This search uses LDA in CP2K 2026.2 to find the biaxial strain in the (11-20) plane at which SiGe6Sn5 (P3m1) reaches a mean nearest-neighbour distance of 2.465 Å within 0.002 Å. Runs were not possible at arbitrary settings. We could use -3, -2, -1 and 0 % and no others.

To start, we try 0 %, which gives 2.494 Å. The result so far is too high. Since stretching a crystal usually moves its atoms apart, the next setting should lie on the side that corrects this, so we ran -1 %, which gave 2.479 Å. The last two runs define a straight line, and it meets the target at about -1.9 %. Since -2 % is the nearest setting we can use, we run there and find 2.464 Å. This meets the target within the tolerance, and the search stops here. All together, three runs were made.